Task: find the pressure at which Pt2Si (I4/mmm) has a volume per atom of 15.98 Å³, give or take 0.02 Å³. Each run uses RPBE in VASP. Runs are only possible at 0, 1.5, 3 and 6 GPa.

At 3 GPa, the starting point, the value is 15.79 Å³.
The current value is too low. It is known that pressure lowers the volume per atom. This points towards 1.5 GPa, which gives 15.91 Å³.
A straight line through the last two runs reaches the target at about 0.6 GPa. The nearest setting available is 0 GPa. It gives 16.03 Å³.
The target of 15.98 Å³ lies between the results for 0 GPa and 1.5 GPa. These are neighbouring settings. Neither result is within the tolerance. The closest is 0 GPa, at 16.03 Å³. A straight line between the two reaches the target at about 0.6 GPa.